Goal: a maximum zone-centre phonon frequency without LO shift of 612 cm⁻¹, within 30 cm⁻¹, among 10 crystals of space group P6_3mc. One candidate per run, calculated with PET-OMat-S in UPET 0.3.1.

The volume per atom of every candidate is known from earlier calculations and is listed below.

| candidate | volume per atom (Å³) |
|---|---|
| VAlC2 | 11.8 |
| LiCdSb | 25.2 |
| AgSnN | 16.9 |
| NbSiC2 | 12.5 |
| TiNbC2 | 12.9 |
| AgGeN | 14.8 |
| Si2SnC3 | 12.4 |
| HgZnTe2 | 33.1 |
| ZrNiGe | 16.1 |
| AgPbN | 18.5 |

Earlier results for crystals of space group P6_3mc indicate that those with a larger volume per atom mostly have a lower maximum zone-centre phonon frequency without LO shift, and the search uses this.

Starting with NbSiC2, the result is 708 cm⁻¹.

Since the value is too high, the next candidate is AgGeN, whose volume per atom is larger (14.8 Å³). Result: 528 cm⁻¹.

From a straight line through the last two runs, the target lies near a volume per atom of 13.7 Å³. TiNbC2 (12.9 Å³) is nearest among the rest and gives 609 cm⁻¹.

The crystal therefore meets the target 612 cm⁻¹, which completes the search.